Which pressure brings NiSnPF (P4/mmm) to the wanted density of states near the Fermi level

I searched for the pressure at which the density of states near the Fermi level of NiSnPF (P4/mmm) is 0.963 states/eV per atom, give or take 0.010 states/eV per atom, using PBE in VASP. Only 0, 4, 8 and 12 GPa are available as settings for these runs.

Starting at 0 GPa, the calculation gave 1.068 states/eV per atom. After the first result came back too high at an end of the range, the search could only go one way. 4 GPa was next in line and returned 0.968 states/eV per atom. Since that falls inside the tolerance, no further runs were needed. In total it took two runs.